Our aim is a density of 3.06 g/cm³ for SiO2 (P3_121), within 0.02 g/cm³. The setting to vary is the pressure, and each run is a PET-OMAD-S calculation in UPET. Runs can be done at 0, 2, 4 and 8 GPa, but not at any setting in between or beyond.

We start at 0 GPa and get 2.58 g/cm³. So far the value is too low. Since pressure raises the density, the next setting to try is 4 GPa, which gives 2.85 g/cm³. From a straight line through the two latest results, the target should be reached at about 7.1 GPa. Running at 8 GPa, the nearest option, gives 3.05 g/cm³. That is close enough to the target of 3.06 g/cm³, so the search ends after three runs.